This search covers 9 crystals that contain tellurium. It looks for a mean nearest-neighbour distance of 2.644 Å, within 0.020 Å. Each run is a PBEsol calculation in GPAW for a single candidate.

For each candidate, the mean atomic mass is already known. It is given below.

```
candidate     structure  mean atomic mass (u)
Ca2Zr2Te3Se3       Amm2                    88
MgHgTeSe           P3m1                   108
Zn4Te3S              Cm                    85
Pb6Te2Se3S           Pm                   147
Mg3TeSe2         Cmc2_1                    60
HgZnTe2              Cm                   130
Sn4Pb2Te3Se3       P2/m                   126
Cd3HgTeS3            Cm                    95
YAsTeSe             R3m                    93
```

Among crystals that contain tellurium, a higher mean atomic mass mostly goes with a larger mean nearest-neighbour distance. Earlier results show this. The search uses it as a guide.

The first candidate is Mg3TeSe2. Its mean nearest-neighbour distance comes out as 2.608 Å. The value lies below the target. So the next candidate should have a higher mean atomic mass. Zn4Te3S is chosen, at 85 u. Its result is 2.475 Å. Against expectation, Zn4Te3S moved the result away from the target. The mean atomic mass does not explain everything. Since the value is too low, MgHgTeSe follows. Its mean atomic mass of 108 u is higher. The calculation gives 2.650 Å. This is the crystal looked for. The search concludes.